In this part I wanted to find out which of 9 crystals that contain zirconium has a longitudinal speed of sound of 7.63 km/s, within 0.07 km/s. I calculated the longitudinal speed of sound for one candidate at a time with MACE-MPA-0 in MACE 0.3.16. I started from earlier calculations of the volume per atom, which I collected for all candidates in this table:

```
candidate                  volume per atom (Å³)
ZrVS4 (Pc)                                18.18
SrZrO3 (cubic perovskite)                 14.78
Zr3Ge3N8 (R3)                             12.99
ZrZnB2O6 (R-3)                            10.35
Sr2ZrSnO6 (C2/m)                          14.04
Ba2ZrHfAg4O8 (P-1)                        18.73
ZrHf2TaN4 (P3m1)                          11.50
Li2ZrSiO5 (P4/nmm)                        11.25
ZrTi3Si3Ge (Pm)                           15.86
```

I chose the next candidate based on earlier results for crystals that contain zirconium, where a larger volume per atom usually comes with a lower longitudinal speed of sound.

For SrZrO3, the first candidate, I got a longitudinal speed of sound of 7.33 km/s. To bring the result up, I went to Zr3Ge3N8, which has a smaller volume per atom (12.99 Å³). Its result was 5.61 km/s. With Zr3Ge3N8, the search moved away from the target instead of closer, so the volume per atom is not all that counts. I still went on with the search. Because the result was too low, I looked for a smaller volume per atom and chose Li2ZrSiO5 at 11.25 Å³. I got 7.64 km/s. So this is the crystal I was searching for, and I stopped at this point.